At which biaxial strain in the (0001) plane does the mean nearest-neighbour distance of HfTiS4 (P-3m1) equal 2.505 Å, within 0.002 Å? optB88-vdW calculations in CP2K are used to answer this. Runs are available at -2, -1, 0, +1 and +2 % and at no intermediate or further settings.

The run at −1 % is the first and gives 2.485 Å. It is known that stretching a crystal usually moves its atoms apart. With the current value too low, this points to +1 % as the next setting. The run gave 2.502 Å. Since the value moved toward the target but did not reach it, the next run is at +2 %, further in the same direction. It gives 2.510 Å. Neither +1 % nor +2 % gives a result within the tolerance, although 2.505 Å lies between the two, and no setting lies between them. Of the two, +1 % is closer, with 2.502 Å. A linear estimate puts the target at about +1.4 %.